The task is to find the biaxial strain in the (100) plane that brings the in-plane stress of ZnCdO2 (P-4m2) to -1.79 GPa, within 0.20 GPa. Each run is a PET-MAD-S 1.6 calculation in UPET. Only the settings -1, -0.5, +0.5 and +1 % are open to us.

The search starts at +0.5 %, which gives 0.84 GPa.
So far the value is too high. We know that more stretching needs more tensile stress. The search therefore moves to -0.5 %. The result is -0.89 GPa.
Draw a straight line through the last two results. It meets the target near -1.02 %. We run the nearest setting, -1 %, and get -1.72 GPa.
This meets the target within the tolerance. The search took three runs.